Which of 10 crystals that contain aluminium has a density of 4.379 g/cm³, within 0.200 g/cm³, is examined here with r2SCAN+D3(BJ)-ATM in the unnamed code, the density being calculated for one candidate at a time.

The following table gives the mean atomic mass of every candidate, which is known in advance.

| candidate | mean atomic mass (u) |
|---|---|
| LaAlO3 (R-3c) | 42.8 |
| Al2GaAs3 (P3m1) | 58.1 |
| Al2InAsP2 (P3m1) | 50.9 |
| CaAlAsO (P6_3mc) | 39.5 |
| Li3AlGa2S6 (C2) | 31.6 |
| YAlO3 (cubic perovskite) | 32.8 |
| AlCuTe2 (Amm2) | 86.4 |
| ScAlGa2O6 (Cm) | 30.7 |
| AlCl3 (C2/m) | 33.3 |
| AlPd7 (Fm-3m) | 96.5 |

The choice of candidates was guided by earlier results for crystals that contain aluminium, according to which those with a higher mean atomic mass mostly show a higher density.

The first crystal examined is CaAlAsO, and its density is 3.581 g/cm³.

The value is too low, and Al2InAsP2, having a higher mean atomic mass of 50.9 u, is therefore examined. It gives 3.720 g/cm³.

The result lies below the target. Accordingly, Al2GaAs3, whose mean atomic mass of 58.1 u is higher, is calculated next and gives 4.268 g/cm³.

This crystal is therefore the one that was sought, and the search was concluded after three runs.